At which strain along [100] under uniaxial stress does the volume per atom of WMoO6 (Pmm2) reach 14.645 Å³, within 0.010 Å³? Calculations with PBE in GPAW 26.7.0 answer this. Only the settings -1.5, 0, +1.5 and +3 % are available for calculation.

The first run, at 0 %, gives 14.418 Å³. The value so far is too low. Since stretching a crystal usually gives it more volume, the next run moves to +1.5 %, which gives 14.515 Å³. Fitting a straight line to the last two runs, we expect the target at about +3.5 %. The run at +3 %, the nearest setting, returns 14.648 Å³. The value falls inside the tolerance around the target, which ends the search after three runs.